# Crystals of space group P4/mmm: selection by mean nearest-neighbour distance

This section searches 11 crystals of space group P4/mmm for a crystal with a mean nearest-neighbour distance of 2.218 Å, allowing a deviation of 0.030 Å. Calculations with MACE-MPA-0 in MACE are carried out for one candidate after another.

For all candidates, the mean atomic mass is available in advance, as shown below.

| candidate | mean atomic mass (u) |
|---|---|
| TeSe3 | 91.13 |
| La2AlRuSe6 | 87.97 |
| TiNbO4 | 34.13 |
| HfMoSi4 | 64.46 |
| KZr2BiO6 | 52.65 |
| CdSnSeS | 85.54 |
| SrHfTi2O6 | 45.78 |
| Sr2NbBiS6 | 66.95 |
| TiTaNb2C4 | 57.83 |
| YCd4SbS4 | 78.85 |
| Ca2LiBiO4 | 45.01 |

Earlier results for crystals of space group P4/mmm show that those with a higher mean atomic mass mostly have a larger mean nearest-neighbour distance. This guides the choice of candidates. Starting with Sr2NbBiS6, the search obtains a mean nearest-neighbour distance of 2.708 Å. Because the last result is too high, the search moves to a crystal with a lower mean atomic mass, namely TiNbO4 (34.13 u). The result is 2.146 Å. A straight line through the last two results places the target at a mean atomic mass of about 38.33 u. Of the remaining candidates, Ca2LiBiO4 comes nearest, with 45.01 u, and it gives 2.233 Å. This is close enough to the target of 2.218 Å, and the search among the crystals ends here.